Finding a crystal of the required maximum atomic spin moment among crystals of the Cu3Au type

The question is which of 8 crystals of the Cu3Au type has a maximum atomic spin moment of 2.8 μB, to within 0.1 μB. The maximum atomic spin moment is calculated for one candidate at a time with PW91 in FLEUR MaX-R8.1. The crystal structures had been relaxed beforehand with PBEsol.

The density of states near the Fermi level of each candidate is known from earlier calculations:

| candidate | DOS within 0.2 eV of the Fermi level (states/eV per atom) |
|---|---|
| AgRu3 | 1.442 |
| Fe3Ni | 1.381 |
| GaFe3 | 0.542 |
| Fe3Ge | 0.709 |
| CoCu3 | 1.005 |
| FeNi3 | 0.748 |
| MnNi3 | 1.090 |
| Ni3Pt | 1.615 |

Earlier results for crystals of the Cu3Au type show that those with a higher density of states near the Fermi level mostly have a smaller maximum atomic spin moment, which guides the choice here. A first run on Ni3Pt returns a maximum atomic spin moment of 0.7 μB. Below target, hence a candidate with a lower density of states near the Fermi level: FeNi3, with 0.748 states/eV per atom, giving 2.8 μB. This crystal is the one sought, and the search ends.